Goal: a surface energy of 2.50 J/m² (tolerance 0.02 J/m²) for TaWN2 (P-6m2), by adjusting the thickness of a film with (11-20) faces. Method: PBEsol in GPAW. Only the settings 4.3, 5.8, 7.2 and 8.7 Å are open to me for calculations.

The first run, at 8.7 Å, gave 2.43 J/m². I started at the end of the available range and got a value that was too low. That leaves only the settings on one side, and I continued with 5.8 Å, which gave 2.56 J/m².

The results at 5.8 Å and 8.7 Å enclose the target. A run at 7.2 Å gave 2.50 J/m². The result lies within the tolerance of the target, so no further runs are needed.

For reference, I collect every run from this section below, in the order they were carried out.

| thickness (Å) | surface energy (J/m²) |
|---|---|
| 8.7 | 2.43 |
| 5.8 | 2.56 |
| 7.2 | 2.50 |